# Locating the biaxial strain in the (10-10) plane at which GaInP2 (P3m1) attains a target density

For GaInP2 (P3m1), we seek the biaxial strain in the (10-10) plane that yields a density of 4.32 g/cm³ to within 0.01 g/cm³, by means of GFN1-xTB calculations in tblite 0.8.0. The search is restricted to the discrete settings -2.25, -1.5, -0.75 and 0 %.

The first calculation, at -2.25 %, gives 4.35 g/cm³.

The present value is too high. Because stretching a crystal usually lowers its density, the appropriate next setting is -1.5 %, and this yields 4.31 g/cm³.

The target is reproduced within the tolerance, and the search terminates at this point.